We want to find the biaxial strain in the (0001) plane at which SiSn3 (P3m1) has a density of 5.08 g/cm³, give or take 0.01 g/cm³. To find it, we run PBE+D3 in VASP 6.6.1. We can only run the calculation at a fixed set of settings, namely -3, -2, -1 and 0 %.

So first we try 0 %. That gives 5.00 g/cm³.

The value so far is too low. We know that stretching a crystal usually lowers its density, so the next setting should lie on the side that corrects this. That points to -2 %, which gives 5.16 g/cm³.

If we draw a straight line through the last two runs, it reaches the target at about -1.0 %. The nearest setting we can use is -1 %, and that gives 5.09 g/cm³.

Since this is within the tolerance of the target value, there is no need for another run.